Choice of volume per atom for a required pressure in Pt (fcc)

Task: find the volume per atom at which the pressure of Pt (fcc) reaches 20 GPa, within 1 GPa. Calculations use PBE0 in the unnamed plane-wave code. The calculations cover 14.175, 14.477, 14.778 and 15.08 Å³. No other settings are available.

Start at 14.477 Å³. Result: 13 GPa.

Current result: too low. From physics, a smaller volume means a higher pressure. So the search moves to 14.175 Å³. Result: 21 GPa.

This falls within the tolerance, and the search is done.